### Finding the biaxial strain in the (001) plane that gives GaAs (zinc blende) a chosen volume per atom

Which biaxial strain in the (001) plane gives GaAs (zinc blende) a volume per atom of 22.60 Å³, within 0.04 Å³? To find out, we calculate the volume per atom with Tersoff in LAMMPS 22 Jul 2025 at several settings. We can carry out runs at -3, -2, -1 and 0 % and at no other settings.

Starting at -2 %, we find 22.02 Å³.

So far the value is too low. Physics gives a clear hint here: stretching a crystal usually gives it more volume. Following that hint, we move to -1 % and obtain 22.30 Å³.

A linear estimate from the last two runs puts the target near +0.1 %. The nearest setting we can use is 0 %, and it gives 22.58 Å³.

This result lies within the tolerance, which completes the search.

All of these runs are gathered in the table that follows, listed in the order in which they were done.

```
strain (%)  volume per atom (Å³)
-2                         22.02
-1                         22.30
0                          22.58
```